For Ta2C (CdI2 type), the mean nearest-neighbour distance depends on the biaxial strain in the (0001) plane. The aim is a mean nearest-neighbour distance of 2.1772 Å, within 0.0020 Å. We calculate it with r2SCAN in the unnamed plane-wave code. Calculations are available only at the following settings: -3.6, -2.4, -1.2 and 0 %.

The first setting is 0 %. It gives 2.1892 Å.

So far the result is too high. It is known that stretching a crystal usually moves its atoms apart. The search therefore moves to -1.2 %. The value there is 2.1780 Å.

This is within the tolerance. No further run is needed.